### Searching crystals that contain aluminium for a chosen formation energy

Among 12 crystals that contain aluminium, we look for a formation energy of -0.4413 eV/atom with a tolerance of 0.0200 eV/atom. The formation energy of each candidate is calculated with PET-MAD-S 1.6 in UPET, one at a time. The table below lists the volume per atom for each candidate. These values come from earlier calculations.

```
candidate   structure  volume per atom (Å³)
Al4Sb3As          R3m                 27.85
Al3SbAs2        I-4m2                 25.03
Al2In4As5P       P3m1                 26.07
Al3Ga2Sb5        Imm2                 29.29
AlIn3As2N2        R3m                 20.14
Al2Ga2As3P       Fmm2                 22.24
TaAl2WN4         P3m1                 11.41
ScAl2Ru3        P-3m1                 14.34
Lu2ScAl9        P-3m1                 17.98
Al3B2As3P2        R3m                 18.19
Al2InAs3        I-4m2                 24.63
Al8Bi4As3P        R3m                 27.04
```

The choice is guided by earlier results for crystals that contain aluminium. In these, the crystals with a larger volume per atom mostly also have a higher formation energy.

We start with Al4Sb3As, which gives -0.3203 eV/atom. To lower the result, we choose a smaller volume per atom. The candidate Al2InAs3 (24.63 Å³) gives -0.5235 eV/atom. From the last two results, a straight line points to a volume per atom near 25.93 Å³. Al2In4As5P is nearest among those left, with 26.07 Å³, and gives -0.4346 eV/atom. Al2In4As5P meets the target with -0.4346 eV/atom. The search took three runs.